At which share of Ga replaced by Al does the density of Ga5P4N (Imm2) come to 4.07 g/cm³, within 0.10 g/cm³? This is found out here by a series of calculations with r2SCAN, carried out in VASP 6.6.1. The choice of settings is limited, since a run can be set up only at 0, 20, 60, 80 and 100 %.

First, the calculation is run at 0 %, giving 4.44 g/cm³. The search was started at an extreme setting, and the result came out too high. Only one direction is left open. With 60 %, the next run yields 3.29 g/cm³.

By a linear estimate through the last two points, about 19 % would be needed. The run is therefore made at 20 %, the nearest available setting, and gives 4.06 g/cm³. The difference from the target, 4.07 g/cm³, is now within the tolerance, so the search can be ended.

For reference, every run made so far is given below, in order.

| share replaced (%) | density (g/cm³) |
|---|---|
| 0 | 4.44 |
| 60 | 3.29 |
| 20 | 4.06 |